Search among films that contain zinc for a target ionisation energy

The task is to find which of 10 films that contain zinc has an ionisation energy of 5.588 eV, within 0.070 eV. The ionisation energy is calculated for one candidate at a time, with PW91 in SIESTA.

The following table gives the band gap of each candidate. The values come from earlier calculations.

| candidate | crystal structure | film | band gap (eV) |
|---|---|---|---|
| ZnS(10-10) | – | 10 Å, S at the surface | 2.49 |
| Mg2Zn2TeSe3(11-20) | – | 8 Å, Te at the surface | 2.20 |
| Mg2ZnO3(001) | Immm | 18.1 Å | 1.53 |
| ZnS2(001) | Pa-3 | 12.0 Å | 1.49 |
| Zn3TeS2(10-10) | – | 10 Å, Te at the surface | 0.89 |
| ZnCdTe2(11-20) | R3m | 9.0 Å | 1.62 |
| MgZnO2(11-20) | P3m1 | 4.9 Å | 2.25 |
| ZnO(10-10) | wurtzite | 11.2 Å | 1.11 |
| MgZnTe2(100) | Pmn2_1 | 8.9 Å | 2.44 |
| MgZnSe2(11-20) | – | 8 Å, Se at the surface | 2.32 |

The choice of candidates is guided by earlier results. For films that contain zinc, those with a larger band gap mostly have a higher ionisation energy.

The first candidate is Mg2ZnO3(001). Its ionisation energy comes out as 4.104 eV. The value is below the target. The next candidate should have a larger band gap. ZnS(10-10) has 2.49 eV, and it gives 6.073 eV. By a straight line through the last two points, the target lies near a band gap of 2.25 eV. Of the candidates left, MgZnO2(11-20) is closest, with 2.25 eV. It yields 5.613 eV. This is within the tolerance. This crystal is the one sought.